## Setting the strain normal to the plane of MgZnO2 (R3m) by variation of biaxial strain in the (0001) plane

The question addressed was at what biaxial strain in the (0001) plane the strain normal to the plane of MgZnO2 (R3m) would be 0.58 %, with a tolerance of 0.10 %. It was answered by a series of PET-MAD-S 1.6 calculations in UPET. The calculations were restricted to -1.6, -0.8, +0.8 and +1.6 %, and no other settings were available.

Starting at +0.8 %, the calculation gave a value of -0.59 %.

The current value was too low, and because a crystal that is stretched in a plane usually gets thinner across it, the search turned to the side this implied. At -0.8 % the result was 0.54 %. This met the target of 0.58 % within the tolerance, and no further runs were made.